## Biaxial strain in the (001) plane required for a target strain normal to the plane in AlIn3N4 (Cm)

This memo describes a search for the biaxial strain in the (001) plane at which AlIn3N4 (Cm) has a strain normal to the plane of 1.1 %, within 0.1 %. Each run is a calculation with RPBE in SIESTA. The available settings are limited to -1.5, -0.75, +0.75 and +1.5 %, and no runs are possible between or beyond them.

At -0.75 %, the first calculation gives 0.6 %. So far the result is too low. It is known that a crystal that is stretched in a plane usually gets thinner across it, and this points to -1.5 % as the next setting. That run gives 1.3 %. Between -1.5 % and -0.75 %, two adjacent settings, the result passes through 1.1 %, yet neither setting lands within the tolerance. The closest result is 1.3 %, from -1.5 %. A linear estimate places 1.1 % at roughly -1.29 %.